**Si3GeO8 (C2/m): setting the density by biaxial strain in the (001) plane**

Search log for Si3GeO8 (C2/m): which biaxial strain in the (001) plane gives a density of 4.663 g/cm³, with a tolerance of 0.006 g/cm³? Each point is a PET-OMat-S calculation in UPET 0.3.1. Available settings for the runs: 0, +0.8, +1.6 and +2.4 %, and no others.

First run at +1.6 %: 4.584 g/cm³. Result too low at this point. It is known that stretching a crystal usually lowers its density. Following that, +0.8 % was tried and gave 4.625 g/cm³. A straight line through the last two runs reaches the target near +0.06 %. The nearest available setting is 0 %, which gives 4.666 g/cm³. Close enough to 4.663 g/cm³. Done after three runs.